## A search over the strain along [010] under uniaxial stress for the uniaxial stress of AlCuSb4Te8 (C2/m)

The target is a uniaxial stress of -0.6 GPa for AlCuSb4Te8 (C2/m), with a tolerance of 0.1 GPa, and the setting to be varied is the strain along [010] under uniaxial stress. The calculations are done with LDA in SIESTA 5.4.2. The calculations are possible at the settings -2, -1, +1 and +2 % and at no others.

The first calculation, at +2 %, gives 1.0 GPa. More stretching needs more tensile stress, as is known from physics. With the current value too high, this fixes the side on which the next setting lies, and -1 % was therefore run. Its result was -0.6 GPa. This is within the tolerance, and the search ends here after two runs.